Using UPET with PET-OMAD-S, the workflow calculates the substitution energy of 14 point defects in crystals that contain nitrogen one by one until it finds a value of 1.522 eV, within 0.100 eV. As a starting point, the workflow draws on earlier calculations of the change in volume per atom, listed here for every candidate.

| candidate | crystal structure | defect | change in volume (%) |
|---|---|---|---|
| Si3Ge3N8 | R-3m | Ga-doped, cell of 28 atoms | 1.958 |
| Hf3TiN4 | R-3m | C-doped, cell of 32 atoms | 0.525 |
| GaInN2 | R3m | Sn-doped, cell of 28 atoms | -0.111 |
| In8As5N3 | I-4m2 | Si-doped, cell of 32 atoms | -0.350 |
| Ba3N | P6_3/mcm | Hf-doped, cell of 24 atoms | -4.431 |
| Hf2TiCN2 | I4mm | Sn-doped, cell of 30 atoms | 1.989 |
| Hf5N4 | R-3m | Ti-doped, cell of 36 atoms | -0.845 |
| TaNbN2 | P-6 | C-doped, cell of 36 atoms | 0.319 |
| NbMoN2 | P-6m2 | Sn-doped, cell of 36 atoms | 1.901 |
| TiNb3N4 | Imm2 | V-doped, cell of 32 atoms | -0.559 |
| Sc3InN4 | R-3m | Zn-doped, cell of 32 atoms | -1.181 |
| Al2Ga2AsPN2 | P2 | Sb-doped, cell of 32 atoms | 2.441 |
| Zr3TiN4 | P4/mmm | P-doped, cell of 32 atoms | 3.668 |
| Ti4MoN5 | C2/m | S-doped, cell of 30 atoms | 3.786 |

For point defects in crystals that contain nitrogen, a larger change in volume per atom has mostly been found together with a higher substitution energy in earlier results. The search uses this to decide which candidate to calculate next.

1. The first candidate is Zn-doped Sc3InN4, whose substitution energy comes out as 0.426 eV.
2. With the last result too low, C-doped Hf3TiN4 is chosen next for its larger change in volume per atom of 0.525 %. Its calculation gives 1.462 eV.

Since the result lies within the tolerance around the target of 1.522 eV, this crystal is the one sought, and the search is complete.